At which biaxial strain in the (001) plane does the electronic permittivity of ZrO2 (P4_2/nmc) come to 5.57, within 0.01? We answer this with PBE calculations in VASP. Runs are available at -1.5, 0, +1.5 and +3 % and at no other setting.

A first calculation at 0 % gives 5.49. The value lies below the target. With only one run, the direction is unclear, so a second run at +1.5 % follows and gives 5.52. The last two runs define a straight line that hits the target at about +4.0 %. We calculate at the nearest available setting, +3 %, which gives 5.57. This falls inside the tolerance, and no further run is needed.